In this example we search among 14 crystals that contain titanium. The goal is an exciton binding energy of 1.415 eV, within 0.040 eV. We run HSE06+BSE calculations in VASP, one candidate after another. Before these calculations, the structures were relaxed. The method used for that step was HSE06.

For each candidate, the energy of the first bright exciton has been calculated before. These values are collected below.

```
candidate       first bright exciton (eV)
BaTiO3 (Amm2)                         3.9
MgTiO3 (R-3)                          4.4
BaTiO3 (P4mm)                         3.4
HfTiZn2O6 (R3)                        4.2
TiSiO4 (P2_1)                         4.0
TiO2 (Pnma)                           3.7
ZrTiZn2O6 (R3)                        4.3
Mg2HfTiO6 (R3)                        4.5
BaTiO3 (R3m)                          4.0
TiZn2GeO6 (R3)                        4.0
TiGeO4 (I-4m2)                        3.8
TiO2 (Fd-3m)                          3.8
TiZnO3 (R3c)                          4.2
TiSiO4 (F-43m)                        4.1
```

Earlier work on crystals that contain titanium gives us a hint. If the energy of the first bright exciton is higher, the exciton binding energy is mostly larger as well. We follow this hint when choosing.

Let us begin with TiSiO4 (F-43m). Its exciton binding energy is 2.287 eV. The value lies above the target. The next candidate should have a lower energy of the first bright exciton. BaTiO3 (P4mm) has 3.4 eV, and it gives 0.414 eV. The target is higher than this. We move to a crystal with a higher energy of the first bright exciton. That is TiSiO4 (P2_1), at 4.0 eV. The result is 1.419 eV. Here we have found the crystal we were looking for. No more candidates need checking.